**Finding the biaxial strain in the (001) plane that gives ZrO2 (I4_1/amd) a chosen density**

Here the biaxial strain in the (001) plane serves as the setting to be tuned. The goal is a density of 4.84 g/cm³ for ZrO2 (I4_1/amd), within 0.01 g/cm³, as calculated with PBEsol in VASP. The available runs cover the settings -1.5, 0, +1.5 and +3 %. No other setting can be run.

At +1.5 %, the result is 4.74 g/cm³. It is known that stretching a crystal usually lowers its density. With the current value too low, this fixes the side on which the next setting lies. The run at 0 % gave 4.80 g/cm³. Drawing a straight line through the last two points places the target near -1.0 %. At -1.5 %, the nearest setting, the result is 4.84 g/cm³. With this result, the target of 4.84 g/cm³ is met within the tolerance. The search is complete.